# Picking one of the crystals that contain fluorine by its Debye temperature

This search covers 11 crystals that contain fluorine. The aim is a Debye temperature of 338.64 K, within 10.00 K, calculated with PET-OMAD-S in UPET, one crystal after another. The mean atomic mass is already known for every candidate:

| candidate | mean atomic mass (u) |
|---|---|
| SrBrF (P4/nmm) | 62.17 |
| NaF (rock salt) | 20.99 |
| KNa3F4 (Pm-3m) | 23.01 |
| Cs2NaScF6 (Fm-3m) | 44.78 |
| BaAgSF (P4/nmm) | 74.06 |
| BaSiF6 (R-3m) | 34.93 |
| SrPbF4 (P4/mmm) | 61.80 |
| BaCuSF (P4/nmm) | 62.98 |
| AlGaF6 (R-3) | 26.34 |
| Li2HF (C2/m) | 8.47 |
| BaCd3F8 (Pm-3m) | 52.21 |

The choice follows a trend from earlier results: in crystals that contain fluorine, the mean atomic mass and Debye temperature mostly move in opposite directions, so a higher mean atomic mass points to a lower Debye temperature.

BaAgSF goes first, with a Debye temperature of 261.05 K. Since the value is too low, we try BaCuSF, which has a lower mean atomic mass (62.98 u). Result: 293.41 K. Linear estimate: a mean atomic mass of about 47.49 u. Nearest remaining candidate: Cs2NaScF6 (44.78 u). Result: 279.33 K. The value for Cs2NaScF6 drifts away from the target. The mean atomic mass guides the search only in part, and we proceed. We need a higher value and turn to BaSiF6, with a lower mean atomic mass of 34.93 u. It returns 344.10 K. That settles it. This crystal is the one sought, found after four runs.